### Which of the crystals that contain aluminium has the formation energy I want?

Using PET-OMat-S+D3(BJ) in UPET, I searched 12 crystals that contain aluminium for a formation energy of −1.8705 eV/atom, within 0.0600 eV/atom, one calculation at a time.

The mean atomic mass is already known for all candidates, as listed here:

```
candidate    structure  mean atomic mass (u)
Y2ScAlN4          C2/m                  38.2
Al3InN4           Cmmm                  31.5
Sc3AlN4         P2_1/m                  27.2
Al3In2B3N8          Pm                  28.4
AlGaSbP            R3m                  62.4
LaAlS3           I-4m2                  52.4
Al2In4Se3S3         Cm                  70.5
GaAlAs2          I-42d                  61.6
SrAlGeH           P3m1                  47.1
Al4Sb3P          P-43m                  63.0
AlGa2SbAs2       I-4m2                  73.0
YAlInN3           C2/m                  45.5
```

Among crystals that contain aluminium, earlier results suggest that a higher mean atomic mass mostly goes with a higher formation energy. That gave me a way to choose.

I started with Y2ScAlN4, which gives −1.6775 eV/atom.

Since the value is too high, I chose Al3InN4, with a mean atomic mass of 31.5 u, which is lower. The result is −0.8846 eV/atom.

With Al3InN4, the value went the wrong way despite the rule of thumb. Clearly the mean atomic mass is not the whole story, and the search continues. Since the value is too high, I chose Sc3AlN4, with a mean atomic mass of 27.2 u, which is lower. The result is −1.8936 eV/atom.

So this is the crystal the search was meant to find.